The task here is to find the pressure at which the volume per atom of Pd2Ge (P6_3/mmc) comes to 14.35 Å³, within 0.04 Å³. We answer it by calculation with PBEsol in CP2K 2026.2. For this question the available settings are 0, 2.5, 5, 7.5 and 10 GPa, and the answer must be drawn from among them.

The first run, at 0 GPa, gives 14.94 Å³.
It helps here to recall that pressure lowers the volume per atom. The value obtained so far is too high, so the next run uses 2.5 GPa, on the side this indicates, and yields 14.73 Å³.
By a linear estimate from the two latest runs the target lies at about 7.0 GPa, so the next run is made at 7.5 GPa, the nearest setting available. It gives 14.36 Å³.
At 7.5 GPa we obtain 14.36 Å³, which meets the target of 14.35 Å³. The search took three runs.

The table below lists every run described above, in the order in which it was made.

| pressure (GPa) | volume per atom (Å³) |
|---|---|
| 0 | 14.94 |
| 2.5 | 14.73 |
| 7.5 | 14.36 |